The task is to pick out, from 8 films with (010) faces, one that has an electron affinity of 3.676 eV within 0.070 eV. We calculate the electron affinity for a single candidate at a time with rVV10, run in VASP 6.6.1. For these calculations we started from crystal structures that had been relaxed with PBE. The table below lists the band gap of all candidates, taken from calculations done earlier.

```
candidate        crystal structure              film  band gap (eV)
Si2GeN4(010)                P2_1/m             7.5 Å          0.891
BaS2(010)                     C2/c             9.6 Å          1.699
BiSb(010)                   P2_1/m             6.7 Å          0.190
YScInN3(010)                  Imm2             9.5 Å          1.272
Sc2GeTe3Se(010)               Imm2             8.8 Å          0.513
SiGe(010)                     Pmm2  13.9 Å, H-capped          0.947
Y2Sc3AlN6(010)                C2/m             9.7 Å          0.666
PbF2(010)                     Pnma             7.8 Å          4.236
```

To choose among the candidates, we rely on earlier results for films with (010) faces. In those, a larger band gap has mostly been accompanied by a smaller electron affinity.

The first candidate is Sc2GeTe3Se(010), and the calculation gives an electron affinity of 4.214 eV. This is too high, so we next try a crystal with a larger band gap: YScInN3(010), whose band gap is 1.272 eV. It gives 2.859 eV. A linear estimate from the last two results gives a band gap of about 0.814 eV. The closest remaining candidate is Si2GeN4(010), at 0.891 eV. The result is 5.068 eV. From a linear estimate based on the last two results, the target lies at a band gap of about 1.131 eV. Among those left, SiGe(010) is nearest (0.947 eV) and gives 3.677 eV. That is close enough to 3.676 eV, which makes this crystal the one we wanted. We needed four runs to find it.